The task: find which of 13 crystals of three elements reaches a minimum direct gap of 5.207 eV, within 0.200 eV, calculating one candidate at a time with G0W0@r2SCAN in VASP. The structures were relaxed beforehand with PBEsol.

The mean atomic mass of each candidate is already known:

```
candidate	mean atomic mass (u)
LiTaO3 (R3c)	47.18
Zn3SeS2 (P6_3mc)	56.54
TiSi3O8 (Cmmm)	21.68
ScIn3C3 (P6_3/mmc)	60.78
Si5SnN8 (I-4)	26.51
SiC2N4 (Pn-3m)	15.45
HfSi5N8 (I-4)	30.78
Ca2MgSe3 (Immm)	56.90
Al2BAs3 (Imm2)	48.26
Ca2MgO3 (Immm)	25.41
Si3GeO8 (Cmmm)	23.74
ZrSi3O8 (Cmmm)	25.29
AgHS (Pmc2_1)	46.98
```

Earlier results for crystals of three elements show that those with a higher mean atomic mass mostly have lower values of minimum direct gap. This guides the choice.

The first candidate is HfSi5N8, with a minimum direct gap of 4.951 eV.

That is too low, so a crystal with a lower mean atomic mass comes next: Si5SnN8, with 26.51 u. It gives 5.265 eV.

This is the crystal that was looked for, and the search ends.